Search over pressure for a set band gap of Bi4AsBrO4 (C2/m)

Target: a band gap of 0.32 eV for Bi4AsBrO4 (C2/m), within 0.01 eV. To get there, the pressure is changed and each run is calculated in VASP with r2SCAN. Structures used here were first relaxed at the PBE level. The available settings are 0, 0.5, 1 and 2 GPa, and no others can be run.

The first setting tried is 0.5 GPa, which gives 0.36 eV. The value is above the target. To learn the direction, 0 GPa is tried next and gives 0.41 eV. Drawing a straight line through the two latest results points to roughly 0.90 GPa. At 1 GPa, the nearest setting, the value is 0.31 eV. Target reached, and the search ends after three runs.

Each run from the steps above appears here in sequence.

```
pressure (GPa)	band gap (eV)
0.5	0.36
0	0.41
1	0.31
```